# The effective hole mass as a search criterion across crystals of space group Pm that contain antimony

We search 8 crystals of space group Pm that contain antimony for an effective hole mass of 0.09 mₑ. The tolerance is 0.01 mₑ. Candidates are calculated one after the other with r2SCAN in GPAW.

The table lists the band gap of each candidate, taken from earlier calculations.

| candidate | band gap (eV) |
|---|---|
| Al4Sb2AsP | 0.9 |
| Al6Sb5P | 0.9 |
| AlIn3Sb4 | 0.5 |
| Al6Sb4AsP | 0.9 |
| Al6Sb2As3P | 1.1 |
| Nb2VSbO10 | 0.9 |
| Al6Sb3As2P | 1.0 |
| Al7Ga2InSb6As4 | 0.8 |

Earlier results for crystals of space group Pm that contain antimony show that a larger band gap mostly goes with a larger effective hole mass. This guides the choice. First, Al6Sb4AsP: the effective hole mass is 0.23 mₑ. This is too high, so a crystal with a smaller band gap is next: Al7Ga2InSb6As4, with 0.8 eV. It gives 0.21 mₑ. Since the value is too high, we try AlIn3Sb4. Its band gap of 0.5 eV is smaller. The result is 0.09 mₑ. This crystal matches the target of 0.09 mₑ. No further candidates are needed.